**Volume per atom across crystals of space group R-3m: looking for a match**

Goal: among 11 crystals of space group R-3m, one with a volume per atom of 26.73 Å³, within 0.60 Å³. I run PBE in GPAW on the candidates one after the other.

Candidates with their mean atomic mass, known in advance:

| candidate | mean atomic mass (u) |
|---|---|
| ZrTaB2 | 73 |
| Ti2C | 36 |
| MgPb | 116 |
| TaAl | 104 |
| Cs2Al2SO3 | 50 |
| Cd | 112 |
| ZrVC2 | 42 |
| NaAsH6 | 13 |
| Ta2SiC | 100 |
| Y4MgScFe2 | 67 |
| InP | 73 |

I go by a trend among crystals of space group R-3m: a higher mean atomic mass usually comes with a larger volume per atom.

The first candidate is Cd, and its volume per atom comes out as 23.39 Å³. The result is below the target, so I picked MgPb, with a higher mean atomic mass of 116 u. Result: 26.71 Å³. Good enough: this crystal meets the target, and it took two runs.